# Finding the share of Al replaced by In that gives Al5GaN6 (P31m) the density I want

Which share of Al replaced by In brings the density of Al5GaN6 (P31m) to 6.133 g/cm³, within 0.100 g/cm³, can be answered with PBEsol calculations in VASP, and that is what was done here. Only 0, 20, 60, 80 and 100 % are available as settings for the runs.

The first run, at 20 %, gives 4.600 g/cm³. That is lower than wanted. To find out in which direction to move, a second run was done at 80 %, with the result 6.436 g/cm³. The target lies between the results at 20 % and 80 %, so the next run is at 60 %, in between, and it gives 5.917 g/cm³. Since 60 % and 80 % are neighbours and their results fall on either side of 6.133 g/cm³, there is no setting left between them to try. Neither is within the tolerance, so the best we can report is 60 % with 5.917 g/cm³, along with a linear estimate of about 68 % for where the target would be reached.